To find the share of Sr replaced by Ca at which the lattice parameter a of Sr2HgSn (I4/mmm) is 5.8093 Å, within 0.0100 Å, I ran a series of calculations with BLYP in SIESTA. Runs are possible only at 0, 25, 50, 75 and 100 %, so that is the set of settings to choose from.

The first run, at 100 %, gave 5.5354 Å. Because the run at the end of the range already gave too low a value, the remaining candidates all lay on one side of it. Of those, 75 % was next, and it gave 5.6177 Å. From a linear estimate based on the last two runs, the target should lie near 17 %, so I went to the nearest available setting, 25 %, and got 5.7697 Å. The value moved toward the target without reaching it, so the next run was at 0 %, further in the same direction, and came out at 5.8368 Å. The search ended without a match. The target of 5.8093 Å lies between the results for the neighbouring settings 0 % and 25 %, but neither comes within the tolerance. 0 % is the closer one, giving 5.8368 Å. Interpolating linearly between the two, the target would be reached at about 10 %.

Below is the full list of those runs, kept in the order in which they were made.

| share replaced (%) | a (Å) |
|---|---|
| 100 | 5.5354 |
| 75 | 5.6177 |
| 25 | 5.7697 |
| 0 | 5.8368 |